The task is to identify, from 10 crystals that contain ruthenium, a crystal whose mean nearest-neighbour distance equals 2.6297 Å within 0.0200 Å. I proceed candidate by candidate, calculating the mean nearest-neighbour distance with r2SCAN in VASP.

I list here the mean atomic mass of the candidates, a quantity already available for all of them.

| candidate | mean atomic mass (u) |
|---|---|
| RuW3 (P2/m) | 163.15 |
| NiRuMo (C2/m) | 85.24 |
| Ba4TiRuO8 (Cmmm) | 59.02 |
| Ru3Ge (P6_3/mmc) | 93.96 |
| Nb2CuRu (P4/mmm) | 87.61 |
| PtRu11 (Pmm2) | 108.90 |
| TiRu2WO8 (P2/m) | 46.82 |
| RuS2 (Pa-3) | 55.06 |
| LuYRu6C4 (P6/mmm) | 76.53 |
| AgRu (CsCl type) | 104.47 |

In earlier results for crystals that contain ruthenium, the mean atomic mass and the mean nearest-neighbour distance have mostly risen together, a higher mean atomic mass going with a larger mean nearest-neighbour distance. I follow this trend in picking the next candidate.

I began with Ba4TiRuO8, for which the mean nearest-neighbour distance comes out as 2.2004 Å. As the value is too low, I went on to PtRu11, whose mean atomic mass of 108.90 u is higher. The calculation gives 2.6295 Å. The search is over: this is the crystal that meets the target of 2.6297 Å.